Search among sheets that contain lead for a given band gap

Which of 10 sheets that contain lead comes to a band gap of 2.97 eV, within 0.10 eV? Calculations with LDA in Quantum ESPRESSO, made one candidate at a time, answer this.

Earlier calculations give the mean nearest-neighbour distance for every candidate, as shown below.

\begin{tabular}{lrr}
\hline
candidate & form & mean nearest-neighbour distance (Å) \\
\hline
Pb2TeSe & single layer & 2.92 \\
Al2GePbI2 & single layer & 2.80 \\
PbIF & single layer & 2.76 \\
PbF4 & single layer & 2.02 \\
TaVPbS6 & single layer & 2.40 \\
PbO & single layer & 2.29 \\
PbTe & single layer & 2.98 \\
PbBrF & single layer & 2.69 \\
PbI2 & parallel, I over I & 3.18 \\
SnPbO2 & single layer & 2.24 \\
\hline
\end{tabular}

Among sheets that contain lead, a larger mean nearest-neighbour distance has mostly gone with a smaller band gap in earlier results. This guided the choice of candidates. A first calculation for Al2GePbI2 gave 0.00 eV. As the result was below the target, the next candidate needed a smaller mean nearest-neighbour distance. SnPbO2, with 2.24 Å, gave 2.57 eV. A straight line through the last two results put the target at a mean nearest-neighbour distance of about 2.15 Å. Of the remaining candidates, PbF4 came nearest (2.02 Å) and gave 2.94 eV. This crystal is the one that was sought, and the search ended after three runs.